Finding the biaxial strain in the (010) plane that gives TiSiO4 (P2) a chosen minimum direct gap

Let me now determine at which biaxial strain in the (010) plane the minimum direct gap of TiSiO4 (P2) equals 3.72 eV to within 0.01 eV. I calculate it with PBE, running GPAW. My calculations are limited to the following settings: 0, +1, +2 and +3 %.

The first run, at +3 %, gives 3.63 eV.

Since the first run sat at the edge of the range and fell short, I can only move in one direction. I take +2 % and obtain 3.72 eV. That is within the tolerance, so I stop here.